### Search over strain along [1-100] under uniaxial stress for a target band gap of TiSiC2 (P3m1)

For TiSiC2 (P3m1), the question was at which strain along [1-100] under uniaxial stress its band gap would equal 0.959 eV, within 0.006 eV. It was answered with PBE calculations run in VASP 6.6.1. Only -2.4, -1.6, -0.8 and 0 % were available as settings for the runs.

At -2.4 %, the first result was 0.849 eV. Starting from an extreme setting gave a value that was too low. With every remaining setting on one side, -0.8 % was tried next, and the result was 0.924 eV. The straight line through the two latest points met the target at about -0.05 %. At 0 %, the nearest available setting, the result was 0.962 eV. Since this lay within the tolerance, the search was complete.